Among 11 crystals that contain platinum, one with a maximum atomic spin moment of 3.882 μB (tolerance 0.100 μB) is sought. The maximum atomic spin moment is calculated candidate by candidate using RPBE in VASP 6.6.1. Structural relaxation was carried out separately, with PBE, before these values were calculated.

The density of states near the Fermi level of each candidate, known from earlier calculations, is listed below.

\begin{tabular}{lrr}
\hline
candidate & structure & DOS within 0.2 eV of the Fermi level (states/eV per atom) \\
\hline
Ni3Pt & C2/c & 1.571 \\
MnFeNi4Pt2 & C2/m & 0.712 \\
MnPt3 & Cu3Au type & 0.801 \\
CrCd2FePt2 & R3m & 0.722 \\
Mn2Fe2Ni5Pt & P4mm & 0.981 \\
Co4PdPt & R-3m & 1.101 \\
Co2PdPt & Pmmm & 1.185 \\
Ni4PdPt & R-3m & 1.707 \\
Mn4PdPt & R-3m & 0.802 \\
Ag2Pt3Ru5 & Cmmm & 1.449 \\
FeNi4Pt2 & R-3m & 1.355 \\
\hline
\end{tabular}

Among crystals that contain platinum, a higher density of states near the Fermi level has mostly gone with a smaller maximum atomic spin moment in earlier results. The search uses this to pick the next candidate. The first calculation, for Mn2Fe2Ni5Pt, gives a maximum atomic spin moment of 3.468 μB. Too low, so Mn4PdPt is chosen next for its lower density of states near the Fermi level of 0.802 states/eV per atom. Its result is 3.938 μB. At 3.938 μB, Mn4PdPt falls within the tolerance, and the search ends after two runs.